For MoSe2O9 (Cmmm), the lattice parameter b is to be brought to 12.188 Å, within 0.010 Å, by choosing the pressure. Calculations with PBEsol in VASP at different settings settle the question. Calculations are available only at 0, 3, 6 and 9 GPa, so the answer has to be chosen from among these settings.

Starting at 9 GPa, the result is 12.123 Å. The result up to now is too low. It is known that pressure usually shortens the lattice parameters, so the setting should be changed in that sense, and we therefore try 6 GPa, obtaining 12.186 Å. Since this lies within the tolerance of the target value, we stop here, having made two runs in total.